This entry searches 11 films that contain carbon for a minimum direct gap of 3.53 eV within 0.10 eV. Each candidate is calculated in turn with PBEsol in Quantum ESPRESSO. Known mean nearest-neighbour distance of the candidates, from earlier calculations:

<table>
<tr><th>candidate</th><th>crystal structure</th><th>film</th><th>mean nearest-neighbour distance (Å)</th></tr>
<tr><td>CaC2(010)</td><td>C2/c</td><td>6.1 Å</td><td>1.6597</td></tr>
<tr><td>GePb2C(11-20)</td><td>R3m</td><td>4.0 Å</td><td>2.3296</td></tr>
<tr><td>ZnSnTeC(11-20)</td><td>R3m</td><td>3.8 Å</td><td>2.1712</td></tr>
<tr><td>Si2GeC(010)</td><td>Cm</td><td>6.8 Å</td><td>1.9714</td></tr>
<tr><td>Al4C3(11-20)</td><td>R-3m</td><td>5.0 Å</td><td>1.9530</td></tr>
<tr><td>Rb2PdC2(11-20)</td><td>P-3m1</td><td>5.3 Å</td><td>2.0605</td></tr>
<tr><td>SrMg4PbC2O2(11-20)</td><td>–</td><td>8 Å, Pb at the surface</td><td>2.1144</td></tr>
<tr><td>Sr2CN2Cl2(100)</td><td>C2/m</td><td>14.3 Å</td><td>2.0564</td></tr>
<tr><td>Li2CN2(100)</td><td>I4/mmm</td><td>7.3 Å</td><td>1.5394</td></tr>
<tr><td>KLaC2O6(010)</td><td>C2/m</td><td>10.1 Å</td><td>1.5334</td></tr>
<tr><td>ZrSiC2(11-20)</td><td>P6_3mc</td><td>8.2 Å</td><td>1.9249</td></tr>
</table>

Earlier results for films that contain carbon show that those with a larger mean nearest-neighbour distance mostly have a smaller minimum direct gap. This trend guides the choice of candidates, and it applies only to films that contain carbon.

Rb2PdC2(11-20) comes first and gives 1.26 eV.

Too low: the search moves to a smaller mean nearest-neighbour distance, choosing CaC2(010) (1.6597 Å). The result is 1.66 eV.

This is too low, so a crystal with a smaller mean nearest-neighbour distance is next: KLaC2O6(010), with 1.5334 Å. It gives 3.49 eV.

With this result the crystal meets the target of 3.53 eV, after three runs in all.